The task is to find the share of Zn replaced by Mg at which Zn2SiGeN4 (P2_1) has a mean nearest-neighbour distance of 1.8474 Å, give or take 0.0006 Å. We use PBEsol in VASP 6.6.1 and try one setting after another. Only 0, 25, 50, 75 and 100 % are available as settings for the runs, and any answer must be chosen from among them.

At 100 %, the starting point of the search, the result is 1.8530 Å.
Since the first run sat at the edge of the available settings and its value was too high, all remaining candidates lie on one side. Of these, 75 % comes next, and it gives 1.8511 Å.
A straight line through the last two runs reaches the target at about 26 %. The nearest setting available is 25 %, and it gives 1.8455 Å.
If we draw a straight line through the two most recent results, it meets the target near 42 %. We therefore run at 50 %, the closest available setting, and get 1.8470 Å.
That result is close enough to the target, 1.8474 Å, and the search ends after four runs.